Cd4Te2SeS (Pm): solving for the pressure at a given density

We want the pressure at which Cd4Te2SeS (Pm) has a density of 5.51 g/cm³, to within 0.01 g/cm³. The runs use PBE in ABINIT. The available settings are 0, 0.5, 1, 1.5 and 2 GPa. There are no runs at any other setting.

We start at 0 GPa. That gives 5.33 g/cm³. The value so far is too low. Since pressure raises the density, the next setting to try is 0.5 GPa, on the side that this points to. It gives 5.39 g/cm³.

A straight line through the last two runs reaches the target at about 1.50 GPa. The nearest available setting is 1.5 GPa, which gives 5.51 g/cm³. That is within the tolerance, so the search stops here.